Out of 16 crystals that contain ruthenium, I looked for one with a Drude plasma energy of 5.8 eV, within 0.1 eV. Each candidate was calculated in turn using r2SCAN in the unnamed code.

Earlier calculations give the Fermi velocity for every candidate, as shown in the following table.

| candidate | mean Fermi velocity (×10⁵ m/s) |
|---|---|
| AgRu (R-3m) | 3.7 |
| AuRu (WC type) | 3.3 |
| Cu2AgRu (P3m1) | 4.5 |
| IrRu (R-3m) | 7.2 |
| NiCuRu (P3m1) | 3.3 |
| Ta2AlRu (I4/mmm) | 4.1 |
| RuMo (R-3m) | 5.9 |
| Nb2CuRu (Cmmm) | 4.7 |
| IrRu (P-3m1) | 5.6 |
| CuRuMo2 (P4mm) | 2.7 |
| RhRu (R-3m) | 6.4 |
| NiIrRu2 (P3m1) | 4.1 |
| NiAgRu2 (P4/mmm) | 3.4 |
| AlGaRu2 (P4/mmm) | 4.6 |
| AgRh2Ru (P3m1) | 3.1 |
| CuRu3 (P-6m2) | 5.2 |

Earlier results for crystals that contain ruthenium show that those with a higher Fermi velocity mostly have a higher Drude plasma energy, and this was used to guide the choice of candidates. The first candidate is NiCuRu, and its Drude plasma energy comes out as 6.2 eV. The value is above the target, so the next candidate has a lower Fermi velocity. This is AgRh2Ru (3.1 ×10⁵ m/s), which gives 5.8 eV. This is close enough to 5.8 eV to meet the tolerance, so this crystal is the one that was wanted.